Problem: determine the biaxial strain in the (010) plane that gives Si2GeSnO8 (Pm) a mean nearest-neighbour distance of 1.8617 Å ± 0.0020 Å. Method: SevenNet-0, as run in SevenNet 0.13.0. The setting can take only the values -2, -1, 0, +1 and +2 %, and each run uses one of these.

We begin at 0 %, which yields 1.8514 Å. The value so far is too low. Since stretching a crystal usually moves its atoms apart, the next setting is +2 %, which gives 1.8677 Å.

A straight line through the last two points puts the target near +1.3 %. We run at +1 %, the nearest available setting, and obtain 1.8620 Å. This is within the tolerance, so the search ends.